Finding the strain along [1-100] under uniaxial stress at which TaVN2 (P-6) reaches the wanted density

I wanted to find the strain along [1-100] under uniaxial stress at which TaVN2 (P-6) has a density of 10.21 g/cm³ (tolerance 0.01 g/cm³), so I ran VASP with PBE at several settings. Of all the settings, only -1.5, -0.75, 0, +0.75 and +1.5 % are open to me for runs.

My first run, at 0 %, gave 10.25 g/cm³.

The last result was too high, and since stretching a crystal usually lowers its density, +1.5 % was the sensible next setting. That run gave 10.18 g/cm³.

Following a straight line through the last two results, I expected the target near +0.86 %. So I tried +0.75 %, the nearest setting, and got 10.21 g/cm³.

This meets the target of 10.21 g/cm³ within the tolerance, and I ended the search after three runs.